**Matching a set value of ionisation energy in a screen of films with (11-20) faces**

Among 10 films with (11-20) faces, one with an ionisation energy of 5.23 eV, within 0.10 eV, was sought. The ionisation energy was calculated for one candidate at a time with GPAW 26.7.0 at the HSE06@PBE level. The calculations were based on structures relaxed in advance with PBE.

The band gap of each candidate is known from earlier calculations and is listed below.

```
candidate,crystal structure,film,band gap (eV)
Mg2PBr(11-20),R3m,16.9 Å,1.591
Zn2CdSe3(11-20),P3m1,6.2 Å,2.560
CaCN2(11-20),R-3m,7.4 Å,4.064
BaSrF4(11-20),R-3m,6.5 Å,7.172
LiGaS2(11-20),R3m,5.4 Å,3.368
Al2O3(11-20),R3m,6.1 Å,5.650
Al2GaSb2As(11-20),P3m1,8.6 Å,1.395
ZnCd2Te3(11-20),P3m1,6.8 Å,2.200
AlAgO2(11-20),R-3m,7.3 Å,2.667
Li3As(11-20),P6/mmm,9.0 Å,1.717
```

Earlier results for films with (11-20) faces show that those with a larger band gap mostly have a higher ionisation energy. This is used to guide the choice of candidates.

A first calculation for CaCN2(11-20) gave 5.46 eV. A result above the target was obtained, so LiGaS2(11-20) was selected, having a smaller band gap of 3.368 eV. The calculation gave 6.83 eV. The result for LiGaS2(11-20) moved away from the target, contrary to the rule of thumb. The band gap is therefore not the only factor, and the search was continued. A result above the target was obtained, so Al2GaSb2As(11-20) was selected, having a smaller band gap of 1.395 eV. The calculation gave 5.20 eV. The target of 5.23 eV is thus met within the tolerance, and the search is concluded after three runs.